For Ge (diamond), we look for the uniaxial strain along x at which the shortest interatomic distance equals 2.504 Å within a tolerance of 0.001 Å. The answer is found by running PBE calculations in the unnamed code at several settings. Calculations in this data set can be run only at 0, +0.3, +1.08 and +1.66 %, and no intermediate settings are available.

At 0 %, the starting point, the calculation yields 2.495 Å. The result up to here was too low. Given that stretching a crystal usually moves its atoms apart, the appropriate next setting was +0.3 %, and it gave 2.498 Å. From a straight line through the previous two points, the target should lie at about +0.90 %. The run at +1.08 %, the closest setting available, returns 2.504 Å. With this the search was complete, since the result is within the tolerance.